Finding a crystal with a target band gap among crystals that contain tellurium

Among 10 crystals that contain tellurium, which has a band gap of 0.9 eV, within 0.1 eV? To find out, we calculated the band gap of one candidate at a time with BEEF-vdW in VASP 6.6.1. The geometries entering these calculations come from a prior relaxation with HSE06.

For all candidates, the mean atomic mass is already known. The values are given in the following table.

```
candidate,structure,mean atomic mass (u)
LaBiTeO2,I4mm,101.50
Pb6Te3SeS2,Pmmm,147.42
Ag2HgSiTeSe2O,Cm,93.24
Ag2HgSiTe2SeO,Cm,99.32
SnPb4TeSe4,R3m,139.10
Mg2Cd3Te3Se2,Cm,92.66
Pb2TeSe,C2/m,155.24
Zn4CdTe4Se,Imm2,96.33
Ag2HgSiTe3O,Cm,105.40
Sr5TeSe4,I4/m,88.16
```

Earlier results for crystals that contain tellurium show that those with a higher mean atomic mass mostly have a smaller band gap. We use this to guide the choice of candidates. Starting with Sr5TeSe4, we obtain a band gap of 2.2 eV. Too high a value calls for a higher mean atomic mass. The next candidate is SnPb4TeSe4, at 139.10 u, and it gives 0.4 eV. Since the result is too low, we moved to a lower mean atomic mass and calculated Ag2HgSiTe3O (105.40 u), obtaining 0.4 eV. The result falls short of the target, which points to a crystal with a lower mean atomic mass. For Mg2Cd3Te3Se2, with 92.66 u, the value is 1.1 eV. A straight line through the last two results puts the target at a mean atomic mass of about 96.30 u. Of the candidates left, Zn4CdTe4Se comes nearest (96.33 u), and it gives 1.0 eV. That matches the target of 0.9 eV, so this is the crystal sought, found after five runs.